To determine the share of Al replaced by Si at which Al5CoNi4 (Cmmm) attains a density of 6.0 g/cm³, within 0.1 g/cm³, a series of MACE-MPA-0 calculations was carried out in MACE 0.3.16. Only the settings 0, 40, 60, 80 and 100 % can be examined, as the runs are restricted to these values.

The search begins at 60 %, where the value is 6.3 g/cm³. This is too high, and a single run does not show in which direction to move, so a second calculation is made at 40 %. It gives 6.2 g/cm³.

The previous step fell short of the target, so the setting was taken further, to 0 %, where the value is 6.0 g/cm³. This is close enough to the target of 6.0 g/cm³, and the search ended after three runs.

In the table below, the runs described above appear in the sequence in which they were performed.

| share replaced (%) | density (g/cm³) |
|---|---|
| 60 | 6.3 |
| 40 | 6.2 |
| 0 | 6.0 |